# Setting the minimum direct gap of NaLiMg2F6 (Amm2) through the pressure

At which pressure does the minimum direct gap of NaLiMg2F6 (Amm2) reach 7.68 eV, within 0.03 eV? LDA calculations in SIESTA answer this. Calculations are available only at the following settings: 0, 2.5, 5 and 10 GPa.

The search begins at 0 GPa, with a result of 7.01 eV. Since the first run sat at the edge of the available settings and fell short, the next run uses 2.5 GPa from the remaining side. The result is 7.20 eV. A straight line through the two latest runs gives about 8.8 GPa. Rounded to the nearest setting, 10 GPa, the run yields 7.69 eV. The value falls inside the tolerance around the target, 7.68 eV, and the search ends.

The complete sequence of runs is summarised below.

| pressure (GPa) | minimum direct gap (eV) |
|---|---|
| 0 | 7.01 |
| 2.5 | 7.20 |
| 10 | 7.69 |